The question here is at which biaxial strain in the (0001) plane the bulk modulus of MgGeN2 (P3m1) reaches 140.6 GPa, within 1.0 GPa, and we answer it with PBEsol calculations in Quantum ESPRESSO 7.5. We're limited here, because the only settings available for a run are -0.75, 0, +0.75 and +1.5 %.

Our opening run at +1.5 % yields 124.2 GPa. An extreme setting was tried first, and its value is too low. The search therefore moves to the remaining side, starting with +0.75 %, which yields 130.7 GPa. The last step helped but fell short, so the next run is at -0.75 %, further along. It gives 144.4 GPa. Following a straight line through the last two results lands us near -0.33 %. Running at the closest setting, 0 %, we get 137.6 GPa. What we end up with is a target, 140.6 GPa, caught between -0.75 % and 0 %, two adjacent settings whose results both miss it by more than the tolerance. Of the two, 0 % comes closer, giving 137.6 GPa, and a linear estimate between them places the target at about -0.33 %.

Below, the runs we just went through are gathered into a single table, kept in the order they were done.

```
strain (%)  bulk modulus (GPa)
1.5                      124.2
0.75                     130.7
-0.75                    144.4
0                        137.6
```